This section follows a search for the pressure that gives SiGeSn2 (R3m) a maximum zone-centre phonon frequency without LO shift of 371.15 cm⁻¹, within 0.50 cm⁻¹, the maximum zone-centre phonon frequency without LO shift being calculated with PBEsol in GPAW 26.7.0. At our disposal are runs at the settings 0, 0.5, 1 and 1.5 GPa and at no others, and it is within this set that the answer has to be found.

The first run, at 0 GPa, gives 368.03 cm⁻¹. The search began at an end of the available settings, where the result proved too low. With every remaining option on the opposite side, the natural next step was 0.5 GPa, and it produced 371.00 cm⁻¹. The result falls within the tolerance of the target, and the search is complete after two runs.